At which biaxial strain in the (001) plane does the minimum direct gap of ZrO2 (P2_1/c) reach 3.57 eV, within 0.01 eV? This is answered by calculations with PBE in VASP. Calculations are available only at the following settings: 0, +0.75, +1.5 and +2.25 %.

A first calculation at 0 % returns 3.68 eV.

The value obtained at the extreme setting used first is too high. This leaves only the settings on one side to be examined, beginning with +1.5 %, for which the calculation gives 3.60 eV.

Assuming a straight-line dependence through the last two runs, the target would be met at about +2.06 %. At +2.25 %, the nearest available setting, the result is 3.56 eV.

With this the target of 3.57 eV is met within the tolerance, and the search is complete.